The question is which of 10 crystals with the Heusler structure has a maximum zone-centre phonon frequency without LO shift of 361 cm⁻¹, within 4 cm⁻¹. The maximum zone-centre phonon frequency without LO shift is calculated for one candidate at a time with r2SCAN in GPAW.

Listed below is the volume per atom of every candidate, as obtained in earlier calculations.

<table>
<tr><th>candidate</th><th>volume per atom (Å³)</th></tr>
<tr><td>LiAl2Cu</td><td>13.472</td></tr>
<tr><td>LiPdSn2</td><td>19.102</td></tr>
<tr><td>Al2CoRu</td><td>12.412</td></tr>
<tr><td>TaAlFe2</td><td>12.736</td></tr>
<tr><td>Li2InPb</td><td>20.723</td></tr>
<tr><td>Li2CdGe</td><td>16.355</td></tr>
<tr><td>Li2CdSn</td><td>18.685</td></tr>
<tr><td>VAlCo2</td><td>11.785</td></tr>
<tr><td>Al2CoPt</td><td>13.198</td></tr>
<tr><td>Li2CdPb</td><td>19.692</td></tr>
</table>

Among crystals with the Heusler structure, a larger volume per atom has mostly gone with a lower maximum zone-centre phonon frequency without LO shift in earlier results. The choice of candidates follows this trend. Starting with Al2CoPt, the calculation gives 327 cm⁻¹. This is too low, so a crystal with a smaller volume per atom is next: Al2CoRu, with 12.412 Å³. It gives 361 cm⁻¹. Here the search stops, since this crystal meets the target within the tolerance.